Among 14 films with (110) faces, we are looking for an electron affinity of 3.87 eV, within 0.10 eV, calculating one candidate after another with LDA in SIESTA. Here is the band gap of every candidate, as found in earlier calculations.

| candidate | crystal structure | film | band gap (eV) |
|---|---|---|---|
| ScInN2(110) | P4/mmm | 9.2 Å | 0.2 |
| In2SbAs(110) | – | 9 Å, As at the surface | 0.7 |
| HgSe(110) | zinc blende | 17.4 Å | 0.2 |
| MgO(110) | – | 7 Å, Mg at the surface | 2.0 |
| Pb2SeS(110) | P4/mmm | 8.9 Å | 0.6 |
| InN(110) | zinc blende | 8.8 Å | 0.5 |
| GaAs(110) | zinc blende | 6.0 Å | 0.2 |
| Zr2Sn3O10(110) | – | 7 Å, Zr at the surface | 1.8 |
| CdSe(110) | zinc blende | 6.5 Å | 1.6 |
| SiO2(110) | C222_1 | 12.9 Å | 2.3 |
| ScAlN2(110) | P4/mmm | 12.8 Å | 1.1 |
| NaH(110) | rock salt | 11.9 Å | 2.6 |
| CsCl(110) | – | 14 Å, Cl at the surface | 4.9 |
| InAs(110) | zinc blende | 8.8 Å | 0.9 |

For films with (110) faces, past results suggest that a smaller electron affinity usually comes with a larger band gap. We pick candidates with that in mind.

Starting with ScAlN2(110), we get an electron affinity of 2.65 eV.

The value is too low, so we went for ScInN2(110), which has a smaller band gap of 0.2 eV. It gives 3.82 eV.

So this is the crystal we were looking for, and the search ends after two runs.